Adjustment of the mean nearest-neighbour distance of K3ZnH5 (I4/mcm) by biaxial strain in the (100) plane

At which biaxial strain in the (100) plane does the mean nearest-neighbour distance of K3ZnH5 (I4/mcm) come to 2.1159 Å, to within 0.0008 Å? Calculations with PBEsol in GPAW are used to answer this. Calculations are available only at the following settings: -0.75, 0, +0.75 and +1.5 %.

The search begins at +1.5 %, where the result is 2.1242 Å. So far the result is too high. It is known that stretching a crystal usually moves its atoms apart. The search therefore moves to 0 %, which yields 2.1156 Å.

The deviation from the target is within the tolerance, and the search stops here. By interpolation between the results, the setting for exactly 2.1159 Å is estimated at about +0.052 %.